To find where the mean nearest-neighbour distance of ScB2 (P6/mmm) equals 2.043 Å within 0.001 Å, we vary the pressure and calculate each setting with r2SCAN in the unnamed code. We compute this quantity only at 0, 1.5, 3 and 6 GPa.

Starting at 0 GPa, we obtain a value of 2.053 Å. With the current value too high, we turn to 1.5 GPa, because pressure usually brings the atoms closer together. This run yields 2.048 Å. A linear estimate from the last two runs puts the target near 3.0 GPa, so we run at 3 GPa, the closest available setting, and obtain 2.043 Å. We reach the target at 3 GPa, where the calculation gives 2.043 Å.